# Adjusting biaxial strain in the (001) plane to reach a chosen band gap in SiGeO4 (Cmmm)

Goal: a band gap of 2.90 eV (tolerance 0.02 eV) for SiGeO4 (Cmmm), by adjusting the biaxial strain in the (001) plane. Method: PBE in FLEUR. Before these calculations, I relaxed all structures with PBEsol. Only the settings 0, +1, +2 and +3 % are open to me for calculations.

I began with a run at +3 %, which gave 2.76 eV.

I started at the end of the available range and got a value that was too low. That leaves only the settings on one side, and I continued with +1 %, which gave 2.97 eV.

A straight line through the last two runs reaches the target at about +1.7 %. The nearest available setting is +2 %, which gave 2.86 eV.

I found no setting that gives 2.90 eV within the tolerance. The settings +1 % and +2 % are adjacent, and their results lie on either side of the target without reaching it. Of the two, +2 % comes closest with 2.86 eV. Interpolating linearly, the target would be reached at about +1.6 %.